**A search among crystals of space group Immm that contain silicon for a crystal with a given shear modulus**

Among 12 crystals of space group Immm that contain silicon, we seek one whose shear modulus equals 30.4 GPa within 4.0 GPa. The shear modulus is computed with SevenNet-l3i5 in SevenNet, for a single candidate per run.

The table below lists the formation energy of each candidate, known from earlier calculations.

| candidate | formation energy (eV/atom) |
|---|---|
| CoPt2Si6 | −0.4749 |
| ZrHf2Si4SnO16 | −2.6511 |
| Hf2SiGeO8 | −2.7185 |
| TiNbSi2 | −0.4332 |
| Co2PtSi6 | −0.4768 |
| NiPt2Si6 | −0.4313 |
| Co2Ni3Si10 | −0.4253 |
| ZrCo2Si6 | −0.4668 |
| SiGe2SnO8 | −1.7901 |
| HfSiSn2O8 | −2.2504 |
| SiGeSn2O8 | −1.7816 |
| Si3GeO8 | −2.3451 |

To guide the choice, we rely on a trend seen in earlier results for crystals of space group Immm that contain silicon: where the formation energy is higher, the shear modulus is mostly lower.

For CoPt2Si6, the first candidate, the shear modulus is 24.7 GPa. The value falls short of the target. A candidate with a lower formation energy is Co2PtSi6 (−0.4768 eV/atom), and its result is 30.1 GPa. Hence this crystal is the one we set out to find, and the search ends.